Mo4Se3S5 (Cm): search over biaxial strain in the (100) plane for a target band gap

Goal: a band gap of 0.990 eV for Mo4Se3S5 (Cm), within 0.010 eV, by tuning the biaxial strain in the (100) plane. Calculations: r2SCAN+rVV10 in VASP. The structures are not relaxed at this level. I took them from an r2SCAN+D3(BJ) relaxation done beforehand. For this, I am restricted to runs at -3.6, -2.4, -1.2 and 0 %.

At 0 % the result is 0.908 eV. My starting point was already at the end of the range, and the result there was too low. That leaves only one direction to go, so the next run was -1.2 %, which gave 0.983 eV. This is within tolerance, so the search ends after two runs.